Of 10 crystals of three elements, I want the one whose minimum direct gap is 0.888 eV, within 0.030 eV. Calculations with HSE06 in VASP 6.6.1 are done for one candidate at a time. Before these calculations, all structures were relaxed with r2SCAN+D3(BJ). For all candidates the mean atomic mass is known in advance:

```
candidate	structure	mean atomic mass (u)
ScSbSe3	R3m	81
Bi4Te3Se3	R3m	146
Mo4Se5S3	Cm	73
ZrTiS4	P-3m1	45
Bi2Te2S	R-3m	141
Ga2TeSe	P-6m2	87
ZnIn2S4	R3m	60
TiSnS4	P3m1	49
In2TeSe	P6_3mc	109
Bi3SbTe6	Pm	151
```

For crystals of three elements, earlier results suggest that a higher mean atomic mass mostly goes with a smaller minimum direct gap, and the choice of candidates follows this.

1. First candidate: Bi3SbTe6, with a minimum direct gap of 0.704 eV.
2. That is too low, so the next candidate should have a lower mean atomic mass: Bi4Te3Se3, with 146 u. It gives 0.605 eV.
3. The result for Bi4Te3Se3 moved away from the target, against the rule of thumb, so mean atomic mass is not all that matters. The search continues. Since the value is too low, a lower mean atomic mass is needed. In2TeSe has 109 u and gives 0.865 eV.

This is the crystal that was looked for, so the search ends here.